There are 10 crystals of space group I-4m2. We need one with a band gap of 3.248 eV within 0.100 eV. Each candidate is run separately with PBE in GPAW 26.7.0. The input structures had already been relaxed using LDA.

The search starts from the known mean atomic mass of each crystal, listed here.

```
candidate   mean atomic mass (u)
GaGeSbTe4                 110.64
YTaO4                      55.64
NbGeO4                     38.26
LuFeNiB2C                  53.86
Ga2InSb2As                 95.45
LuTaSi2O8                  45.01
GaGeSbS4                   56.05
HfGeO4                     52.52
ScTaSi2O8                  34.17
YTaSi2O8                   37.83
```

In earlier results for crystals of space group I-4m2, mean atomic mass and band gap mostly move in opposite directions. A higher mean atomic mass points to a smaller band gap. The next candidate is picked on that basis.

Start: ScTaSi2O8, with a band gap of 3.818 eV.

Too high. We choose LuTaSi2O8, with a higher mean atomic mass of 45.01 u. It gives 3.645 eV.

Above target. Next candidate: HfGeO4, whose mean atomic mass is higher at 52.52 u. Result: 3.286 eV.

This crystal fits the target 3.248 eV. The search ends here, after three runs.